Of 9 crystals of space group I4/mmm, one with an elastic constant C11 of 205.19 GPa, within 10.00 GPa, is sought. Each candidate is calculated in turn with PET-OMat-S in UPET 0.3.1. The table lists the volume per atom of each candidate as obtained in earlier calculations.

```
candidate,volume per atom (Å³)
CeGa2Co2,16.7
YGa2Pt2,18.4
TaNi3,12.3
Ti4CN3,9.8
CaMnBiAs,24.6
CoPt2Si6,15.1
V8Cr,13.2
Zr2Hf3N5,11.8
Fe2NiO3,10.2
```

Among crystals of space group I4/mmm, a larger volume per atom has mostly gone with a lower elastic constant C11 in earlier results. The choice of candidate follows this trend.

The first candidate is CeGa2Co2. Its elastic constant C11: 128.22 GPa. Below the target, so the choice moves to a smaller volume per atom. CoPt2Si6 (15.1 Å³) gives 206.45 GPa. 206.45 GPa for CoPt2Si6 is within the tolerance. Search finished after two runs.